Finding the biaxial strain in the (10-10) plane at which the in-plane stress of GaAs (wurtzite) is 2.64 GPa, within 0.30 GPa, took several PBE calculations in GPAW 26.7.0, which I describe below. Runs are possible only at -2, -1, +1 and +2 %, so that is the set of settings to choose from.

The first run, at -1 %, gave -1.42 GPa. The value so far was too low, and since more stretching needs more tensile stress, the next setting had to lie on the side that corrects this. I chose +2 %, which gave 2.48 GPa. Since this lies within the tolerance, the search was complete after two runs.